**Searching crystals of space group Immm for a target formation energy**

There are 8 crystals of space group Immm to choose from. We want one with a formation energy of −3.05 eV/atom, give or take 0.08 eV/atom. Each candidate is calculated in turn with HSE06 in the unnamed code. One property is known from the start: the mean atomic mass. The table lists it for every candidate.

```json
[
  {"candidate": "ZrTi2C3", "mean atomic mass (u)": 37.17},
  {"candidate": "BaSr3O8", "mean atomic mass (u)": 44.02},
  {"candidate": "Ti3VO8", "mean atomic mass (u)": 26.88},
  {"candidate": "Ir3SiO8", "mean atomic mass (u)": 61.06},
  {"candidate": "Lu2AlSi2", "mean atomic mass (u)": 86.62},
  {"candidate": "Hf2SiSnO8", "mean atomic mass (u)": 52.65},
  {"candidate": "Ir3RuO8", "mean atomic mass (u)": 67.14},
  {"candidate": "NbMo3", "mean atomic mass (u)": 95.19}
]
```

Earlier results for crystals of space group Immm show a pattern. Those with a higher mean atomic mass mostly have a higher formation energy. This guides the choice of the next candidate. NbMo3 comes first. It gives −0.10 eV/atom. The result is above the target. We turn to a crystal with a lower mean atomic mass: Ti3VO8, at 26.88 u. Its result is −3.03 eV/atom. This crystal is the one that was sought, and the search stops.